We have 10 films with (10-10) faces, and we want the one whose maximum atomic spin moment comes to 0.9 μB, give or take 0.1 μB. Each candidate gets its own LDA calculation in SIESTA 5.4.2. The crystal structures were relaxed beforehand with PBEsol, and these calculations start from those structures.

We start from what earlier calculations tell us about the density of states near the Fermi level of each candidate:

```
candidate,crystal structure,film,DOS within 0.2 eV of the Fermi level (states/eV per atom)
NiPd(10-10),R-3m,3.8 Å,1.900
CrTe(10-10),NiAs type,14.0 Å,0.701
FeNi(10-10),R-3m,3.6 Å,1.216
Mn3Sb2P(10-10),–,"10 Å, P at the surface",0.841
MnSb(10-10),–,"10 Å, Sb at the surface",0.809
Fe3Se2S(10-10),–,"10 Å, S at the surface",1.266
Mn3Sb2As(10-10),–,"10 Å, As at the surface",0.758
Fe3TeSe2(10-10),–,"10 Å, Te at the surface",1.223
Mn3BiSb2(10-10),–,"10 Å, Bi at the surface",0.786
Cr3NiSb4(10-10),P-3m1,10.3 Å,0.646
```

Earlier results for films with (10-10) faces show that those with a higher density of states near the Fermi level mostly have a smaller maximum atomic spin moment, and we use this to guide the choice. We begin with Mn3Sb2As(10-10). The calculation gives 3.3 μB. The result exceeds the target. The next choice, NiPd(10-10), has a higher density of states near the Fermi level of 1.900 states/eV per atom and gives 0.9 μB. That matches the target of 0.9 μB, and we can stop after two runs.